The aim was a density of 9.109 g/cm³ for TaNb4N5 (P-6m2), with a tolerance of 0.010 g/cm³, reached by varying the biaxial strain in the (0001) plane. All runs were done in UPET at the PET-OMat-S level. Runs were available for 0, +0.5, +1 and +1.5 %, and only for these.

The first run, at 0 %, gave 9.336 g/cm³. The value so far was too high. Because stretching a crystal usually lowers its density, the next run used +0.5 %, which gave 9.261 g/cm³. A straight line through the last two runs reached the target at about +1.51 %. The nearest available setting was +1.5 %, which gave 9.114 g/cm³. The result lay within the tolerance of the target, so no further runs were made.